For Mo3Ge (Pm-3n), the question is which pressure gives a volume per atom of 14.868 Å³, to within 0.020 Å³. It is answered with r2SCAN calculations in GPAW. Runs can be performed only at 0, 1.5, 3, 4.5 and 6 GPa.

At 0 GPa, the first result is 15.032 Å³. The value so far is too high. Since pressure lowers the volume per atom, the next setting is 1.5 GPa, which gives 14.943 Å³. A straight line through the last two runs reaches the target at about 2.8 GPa. The nearest available setting is 3 GPa, which gives 14.857 Å³. The result is close enough to the target, and no further runs are needed.